Which of 16 crystals that contain indium has a transverse speed of sound of 2.757 km/s, within 0.080 km/s? The transverse speed of sound is calculated for one candidate at a time with MACE-MPA-0 in MACE.

As a guide, the known values of the mean atomic mass are listed below for each candidate.

| candidate | structure | mean atomic mass (u) |
|---|---|---|
| ZrInNi2 | P6_3/mmc | 80.86 |
| GaIn2Cu3O6 | C2/m | 48.83 |
| InFeCo2 | Heusler | 72.13 |
| AlGa3In2Sb6 | P31m | 99.70 |
| In4Sb3As | P-43m | 112.44 |
| In4AsP3 | R-3m | 78.39 |
| AlGa4In3O12 | R3 | 42.12 |
| GaIn4Sb4As | Cm | 109.10 |
| GaInAu2O4 | C2/m | 80.31 |
| YScInN3 | Imm2 | 48.45 |
| InSb | wurtzite | 118.29 |
| Al2In2SbAs3 | Amm2 | 78.77 |
| In5AsP3N | R3m | 75.60 |
| Al5InWO12 | P1 | 32.92 |
| In2Au2SnSb | Amm2 | 144.01 |
| AlInS3 | R32 | 47.60 |

For crystals that contain indium, earlier results indicate that the transverse speed of sound is mostly lower when the mean atomic mass is higher. The search makes use of this.

Starting with AlGa3In2Sb6, we obtain a transverse speed of sound of 2.100 km/s.

The value falls short of the target, so we turn to a lower mean atomic mass and calculate In5AsP3N (75.60 u), which yields 2.300 km/s.

Because this is too low, the search moves to GaIn2Cu3O6, a crystal with a lower mean atomic mass of 48.83 u. Its result is 2.603 km/s.

From the last two results, a linear estimate suggests a mean atomic mass of about 35.22 u. We therefore calculate Al5InWO12, whose mean atomic mass of 32.92 u is the closest left, and obtain 3.825 km/s.

The last two results define a straight line that reaches the target at a mean atomic mass of about 46.82 u. The nearest candidate still available is AlInS3, with 47.60 u, and its result is 2.750 km/s.

With this result, the crystal sought has been found, after five runs in total.